Which of 15 crystals of four elements has a formation energy of −1.0697 eV/atom, within 0.1000 eV/atom? To find out, the formation energy is calculated with r2SCAN in VASP, one candidate at a time.

For every candidate, the mean nearest-neighbour distance is known from previous calculations, as the following table shows.

```
candidate            mean nearest-neighbour distance (Å)
Al2GaAg3S6 (P31m)                                 2.4131
Mg2GaAgS4 (Pmn2_1)                                2.3526
Hf2NbVN4 (P-6m2)                                  2.1812
Lu3In2Pt3Sn (Amm2)                                2.8340
HfW2Si3Ge3 (I4mm)                                 2.6569
CdCu2GeTe4 (P1)                                   2.5934
TaNb3As2P2 (Cm)                                   2.5571
Ta2WCN2 (P-6m2)                                   2.1879
NaAg3Ge2S6 (P1)                                   2.3198
Si2Ge2SnPb (Cm)                                   2.4813
MgZn2CdO4 (R3m)                                   1.9859
Ba3Zr2HfO9 (P4/mmm)                               2.2641
TaWSi2Ge2 (C2)                                    2.5434
TaNbAl2O8 (C2)                                    1.8429
GaIn6As6P (R3m)                                   2.5894
```

Past results for crystals of four elements suggest that a larger mean nearest-neighbour distance mostly comes with a higher formation energy. The search leans on that tendency when picking candidates. The search starts with GaIn6As6P, which gives −0.3724 eV/atom. Since the value is above the target, the search moves to a crystal with a smaller mean nearest-neighbour distance, namely Al2GaAg3S6 (2.4131 Å), which gives −0.7279 eV/atom. A linear estimate places the target at a mean nearest-neighbour distance of around 2.2436 Å, so the next candidate is Ba3Zr2HfO9, whose mean nearest-neighbour distance is 2.2641 Å. It gives −3.6856 eV/atom. A straight line through the last two results puts the target at a mean nearest-neighbour distance of about 2.3959 Å. Of the crystals left, Mg2GaAgS4 comes closest with 2.3526 Å, and it gives −1.1509 eV/atom. This is within the tolerance of the target value, so this crystal is the answer.